Which of 9 crystals that contain gallium reaches a minimum direct gap of 0.763 eV, within 0.100 eV? To answer this, the minimum direct gap is computed with LAK in VASP 6.6.1 for one candidate at a time. The following table gives the volume per atom of the candidates, taken from calculations made earlier.

\begin{tabular}{lr}
\hline
candidate & volume per atom (Å³) \\
\hline
GaIn3As2P2 (Pmm2) & 26.7 \\
Ga2TeSeS (Cc) & 28.8 \\
Al2GaN3 (P3m1) & 10.9 \\
ScGaN2 (R-3m) & 10.7 \\
Ga4SbAs3 (P6\_3mc) & 25.5 \\
Sr2TaGaO6 (Fm-3m) & 12.6 \\
GaN (wurtzite) & 11.8 \\
Al3GaSb3As (Cm) & 28.8 \\
AlGaIn4N6 (P3) & 14.3 \\
\hline
\end{tabular}

For crystals that contain gallium, a larger volume per atom has mostly been found together with a smaller minimum direct gap in earlier results. The search uses this to decide which candidate to calculate next.

The first calculation, for Al2GaN3, yields 3.822 eV. Since the result lies above the target, a crystal with a larger volume per atom is taken next: GaIn3As2P2, at 26.7 Å³, which gives 0.802 eV. This crystal satisfies the target within the tolerance, which ends the search after two runs.